**The pressure at which PbS (rock salt) reaches a chosen density**

At which pressure does the density of PbS (rock salt) reach 8.14 g/cm³, within 0.02 g/cm³? Calculations with LDA in GPAW 26.7.0 answer this. Calculations can only be carried out at the following settings: 0, 1, 2, 3 and 4 GPa.

We start at 0 GPa. The result is 8.00 g/cm³. It is known that pressure raises the density. Since the value so far is too low, this points the search toward 2 GPa, and that setting gives 8.25 g/cm³. A linear estimate based on the last two runs gives about 1.1 GPa. Running at the nearest setting, 1 GPa, yields 8.13 g/cm³. No more runs are needed, since this result is within the tolerance of the target.

The runs described so far are summarised in the following table, in the order they were made.

```
pressure (GPa)  density (g/cm³)
0                          8.00
2                          8.25
1                          8.13
```